Using optB88-vdW in CP2K, we calculate the change in volume per atom of 11 point defects in crystals that contain tellurium one by one until a value of -6.0 %, within 0.1 %, is found. The following table lists the distance to the site's neighbours of the candidates, taken from earlier calculations.

\begin{tabular}{lrrr}
\hline
candidate & crystal structure & defect & mean distance to neighbours (Å) \\
\hline
SnSb2Te4 & R-3m & I-doped, cell of 28 atoms & 3.3040 \\
Te & P3\_221 & As-doped, +1\% biaxial strain in the (0001) plane, cell of 27 atoms & 2.8178 \\
Cd2TeSe & P-4m2 & As-doped, −2.4\% biaxial strain in the (001) plane, cell of 32 atoms & 2.6199 \\
Ge2SnTe2Se & P3m1 & Sb-doped, cell of 24 atoms & 2.9913 \\
ScGe2SbTe5 & P3m1 & 5\% Bi & 3.0423 \\
Hf2TeSe2S & P3m1 & As-doped, cell of 24 atoms & 2.6738 \\
TaWTe2Se2 & P3m1 & 25\% N, +2\% biaxial strain in the (0001) plane & 2.1494 \\
CuAgHgSnTe4 & I-4 & Pd-doped, cell of 40 atoms & 2.6605 \\
NbMoTeSe3 & P3m1 & As-doped, cell of 24 atoms & 2.5847 \\
Bi2Te3 & R-3m & S-doped, cell of 35 atoms & 2.8112 \\
Sn2TeS3 & P3m1 & As-doped, cell of 24 atoms & 2.7569 \\
\hline
\end{tabular}

Earlier results for point defects in crystals that contain tellurium show that those with a larger distance to the site's neighbours mostly have a larger change in volume per atom. This guides the choice of candidates. S-doped Bi2Te3 is calculated first and gives a change in volume per atom of -1.1 %. This is above the target, so a crystal with a smaller distance to the site's neighbours is next: TaWTe2Se2 with 25% N, with 2.1494 Å. It gives -6.0 %. It is the crystal that was looked for, and the search ends here.